In this protocol the strain along [100] under uniaxial stress is varied until the mean nearest-neighbour distance of Zr2TiWSi4 (Pm), calculated with LDA in GPAW 26.7.0, matches 2.4966 Å within 0.0007 Å. Runs are available at -2.4, -1.6, -0.8 and 0 % and at no other setting.

Starting at 0 %, we obtain 2.5011 Å. As the current result is too high and stretching a crystal usually moves its atoms apart, the search continues on the side this indicates, with -0.8 %. That run gives 2.4965 Å. The result therefore agrees with the target of 2.4966 Å within the tolerance, and no further runs are needed.